Exercise: the biaxial strain in the (111) plane that gives CeO (rock salt) a chosen volume per atom

Find the biaxial strain in the (111) plane at which CeO (rock salt) has a volume per atom of 15.36 Å³, within 0.01 Å³. The runs use SevenNet-0 in SevenNet 0.13.0. We may compute the crystal at -1.5, -1, -0.5 and 0 % and at no other setting.

We begin at 0 % and obtain 15.47 Å³. The value is too high. We know that stretching a crystal usually gives it more volume, so −1 % is the setting to try, and it yields 15.34 Å³. Between −1 % and 0 % the result crosses the target, so the next setting is −0.5 %. It gives 15.40 Å³. The search ends without a match: −1 % and −0.5 % are neighbouring settings whose results bracket 15.36 Å³, yet both miss the tolerance. Closest is −1 % (15.34 Å³). Linear interpolation places 15.36 Å³ at about −0.83 %.

The runs are listed below in the order in which they were made.

| strain (%) | volume per atom (Å³) |
|---|---|
| 0 | 15.47 |
| −1 | 15.34 |
| −0.5 | 15.40 |